**Search of crystals of three elements for a wanted minimum direct gap**

Calculations with GLLB-SC in GPAW 26.7.0 were used to find, among 10 crystals of three elements, one whose minimum direct gap is 0.7 eV, within 0.1 eV. One candidate was calculated at a time. Before these calculations, the structures were relaxed with r2SCAN. For each candidate, the mean atomic mass, which was known beforehand, is given in the following table.

```json
[
  {"candidate": "AlIn3As4", "structure": "P-43m", "mean atomic mass (u)": 83.89},
  {"candidate": "ZnGeN2", "structure": "Pna2_1", "mean atomic mass (u)": 41.51},
  {"candidate": "AlGa2P3", "structure": "Cm", "mean atomic mass (u)": 43.23},
  {"candidate": "Si5SnC6", "structure": "C2", "mean atomic mass (u)": 27.60},
  {"candidate": "Sr2AuSb", "structure": "Heusler", "mean atomic mass (u)": 123.49},
  {"candidate": "ZnCd5S6", "structure": "Cm", "mean atomic mass (u)": 68.32},
  {"candidate": "AlAgSe2", "structure": "I-42d", "mean atomic mass (u)": 73.20},
  {"candidate": "AlIn2Sb3", "structure": "I-4m2", "mean atomic mass (u)": 103.65},
  {"candidate": "Zn4SeS3", "structure": "Pmm2", "mean atomic mass (u)": 54.58},
  {"candidate": "K3PCl6", "structure": "Fm-3m", "mean atomic mass (u)": 36.10}
]
```

Among crystals of three elements, earlier results indicate that the minimum direct gap is mostly smaller where the mean atomic mass is higher. This served as a guide in the search. First, ZnGeN2 was calculated, with a result of 3.1 eV. To bring the result down, AlIn2Sb3 was taken next, as its mean atomic mass of 103.65 u is higher. It gave 0.6 eV. With this value the target of 0.7 eV is reached within the tolerance, and this crystal was taken as the answer after two runs.